**Screening chlorine-doped crystals for a target change in volume per atom**

13 chlorine-doped crystals are candidates. Goal: change in volume per atom 3.11 % within 0.10 %. The change in volume per atom of each is computed in turn with MACE-MPA-0 in MACE.

Earlier calculations give the following values of distance to the site's neighbours for the candidates.

```
candidate   crystal structure                      defect  mean distance to neighbours (Å)
Mg3Se2S                  P3m1  Cl-doped, cell of 24 atoms                            2.788
NaCu7O4                  C2/m  Cl-doped, cell of 24 atoms                            2.432
InP                 rock salt  Cl-doped, cell of 32 atoms                            2.944
PdTe                NiAs type  Cl-doped, cell of 48 atoms                            2.883
ZrSeS                    Imma  Cl-doped, cell of 24 atoms                            2.770
HfC                 rock salt  Cl-doped, cell of 32 atoms                            2.524
Hg4TeS3                 P-43m  Cl-doped, cell of 32 atoms                            2.891
Nb2CN                   P-6m2  Cl-doped, cell of 48 atoms                            2.399
Sn2TeS3                  R-3m  Cl-doped, cell of 24 atoms                            2.854
Ca3SiO5                   R3m  Cl-doped, cell of 27 atoms                            2.210
Zr5Te4                   I4/m  Cl-doped, cell of 27 atoms                            2.841
TiRu3O8                  Cmmm  Cl-doped, cell of 24 atoms                            2.254
In2Ag2Se3S                 C2  Cl-doped, cell of 32 atoms                            3.025
```

Earlier results for chlorine-doped crystals show that those with a larger distance to the site's neighbours mostly have a smaller change in volume per atom. This guides the choice of candidates.

The first candidate is Cl-doped Hg4TeS3, with a change in volume per atom of -0.60 %. The value is too low. Cl-doped Nb2CN, with a smaller distance to the site's neighbours of 2.399 Å, comes next and gives 1.50 %. Below target. Cl-doped Ca3SiO5, whose distance to the site's neighbours is smaller at 2.210 Å, gives 4.68 %. The last two results, joined by a straight line, place the target near a distance to the site's neighbours of 2.303 Å. Cl-doped TiRu3O8, with 2.254 Å, is closest of those left. Result: 3.10 %. This is the crystal that was sought. The search ends.